Calculations at the SCC-DFTB level in DFTB+ were used to locate the biaxial strain in the (0001) plane at which C (P6_3/mmc) attains an in-plane stress of 15.0 GPa, to within 3.0 GPa. Runs can be carried out only at -2, -1, +1 and +2 %, with no intermediate settings.

At +2 %, the initial run returns 26.8 GPa. With the current value too high, the choice of the next setting follows from the fact that more stretching needs more tensile stress. Accordingly, -1 % is calculated next and yields -16.1 GPa. A straight line through the last two runs reaches the target at about +1.2 %. The nearest available setting is +1 %, which gives 14.2 GPa. With this result inside the tolerance, the search stops, having taken three runs in total.